Here the question is at which strain along [1-100] under uniaxial stress the density of Tc (hcp) comes to 11.65 g/cm³ (within 0.01 g/cm³). Calculations with PET-OMAD-S in UPET 0.3.1 provide the answer. Runs are available at -1.2, 0, +1.2 and +2.4 % and at no other settings.

Our first calculation was done at 0 %. It yields 11.62 g/cm³. The value so far is too low. Since stretching a crystal usually lowers its density, the next run moved to -1.2 %, which gave 11.65 g/cm³. That result lies within the tolerance, and no further runs were needed. The search took two runs in total.